Out of 15 crystals that contain tin, I looked for one with a minimum direct gap of 6.4 eV, within 0.2 eV. Each candidate was calculated in turn using G0W0@HSE06 in VASP. All structures had first been relaxed with HSE06, and these relaxed structures were then used for the calculations. The mean atomic mass was already available for all the candidates and is listed below.

| candidate | mean atomic mass (u) |
|---|---|
| ZrSnPb2O6 (P4/mmm) | 72.03 |
| Sr2ZrSnO6 (P4/mmm) | 48.12 |
| SrCaSn2O6 (P4/mmm) | 46.11 |
| BaCaSnO4 (Cmc2_1) | 51.44 |
| SnO2 (rutile) | 50.24 |
| GeSnO4 (I-4) | 42.56 |
| Li8SnPbO8 (Amm2) | 28.30 |
| ZnSnAs2 (I-42d) | 83.48 |
| BaSrSnO4 (Cmc2_1) | 58.24 |
| Li8ZrSnO8 (Amm2) | 21.86 |
| ZrGe2SnO6 (P4/mmm) | 45.12 |
| BaCaSn2O6 (P4/mmm) | 51.08 |
| SnO2 (Fd-3m) | 50.24 |
| Li8SiSnO8 (Amm2) | 18.35 |
| Cd2Sn2AsP3 (C2) | 78.76 |

In earlier results for crystals that contain tin, the mean atomic mass and the minimum direct gap mostly move in opposite directions, with a higher mean atomic mass going with a smaller minimum direct gap, and this guided the choice. The search started with ZnSnAs2, giving a minimum direct gap of 0.8 eV. Since the result is too low, I moved to Li8SnPbO8, whose mean atomic mass is lower at 28.30 u, and this gives 4.7 eV. The value is below the target, so the next candidate has a lower mean atomic mass. This is Li8SiSnO8 (18.35 u), which gives 6.9 eV. A linear estimate based on the last two results suggests a mean atomic mass of about 20.61 u. Of the remaining crystals, Li8ZrSnO8 (21.86 u) lies nearest to this, and its result is 6.3 eV. This is within the tolerance, so this crystal is the one that was being looked for.